Here it is shown how the thickness of a film with (001) faces can be found at which the surface energy of TiPtSi (Pnma) equals 2.05 J/m² to within 0.01 J/m². Each run is a calculation with PBE in Quantum ESPRESSO 7.5. Runs are restricted to a fixed set of settings, namely 3.7, 7.4, 11.1 and 14.8 Å.

The search is started at 14.8 Å, where 2.26 J/m² is obtained. The first run was made at an end of the range, and the value obtained was too high. Only the settings on one side therefore remain, so 7.4 Å is tried next. It gives 2.22 J/m².

The direction of the last step was correct, but a larger change is needed. The calculation is therefore repeated at 3.7 Å, and 2.05 J/m² is found. The required accuracy has been reached, and the search is finished with three runs.

For reference, every run made so far is given below, in order.

| thickness (Å) | surface energy (J/m²) |
|---|---|
| 14.8 | 2.26 |
| 7.4 | 2.22 |
| 3.7 | 2.05 |